We look for the pressure that brings the lattice parameter a of YAlO3 (cubic perovskite) to 3.6663 Å, with a tolerance of 0.0020 Å, using r2SCAN calculations in VASP. Calculations can only be run at the following settings: 0, 2.5, 5 and 7.5 GPa.

We start at 0 GPa, which gives 3.6810 Å.

The current value is too high, and pressure usually shortens the lattice parameters. This points towards 2.5 GPa, where the result is 3.6677 Å.

That is within the tolerance, so the search finishes after two runs.